Selecting one of the crystals that contain tin by band gap

Among 12 crystals that contain tin, I searched for one with a band gap within 0.200 eV of 4.404 eV, calculating the candidates one at a time with HSE06 in VASP. I had relaxed the crystal structures with PBEsol before these calculations.

The table below gives the known mean atomic mass of every candidate.

\begin{tabular}{lrr}
\hline
candidate & structure & mean atomic mass (u) \\
\hline
Hf4Zn3SnO12 & Im-3 & 61 \\
Si3Sn5 & P-43m & 85 \\
TiSn3Se2S6 & C2 & 63 \\
Ba4HfTi2SnO12 & I4/mmm & 57 \\
CdSn4Te5 & I4 & 123 \\
HfSnPb2O6 & I4mm & 81 \\
Ge2SnTe2Se & Cm & 100 \\
Si2Ge3Sn & Cmc2\_1 & 65 \\
MgTiCdSnO6 & R3 & 40 \\
Y2SnPbO6 & R32 & 60 \\
Li4SnO4 & Cmcm & 23 \\
Si5Ge4Sn3 & P3m1 & 66 \\
\hline
\end{tabular}

For crystals that contain tin, earlier results indicate that a higher mean atomic mass mostly goes with a smaller value of band gap, and I chose the candidates with this in mind.

1. The first candidate is Ba4HfTi2SnO12, and its band gap comes out as 4.157 eV.
2. Too low, so I looked for a lower mean atomic mass and took MgTiCdSnO6 (40 u). The result is 4.209 eV.

This crystal meets the target of 4.404 eV, and I ended the search here.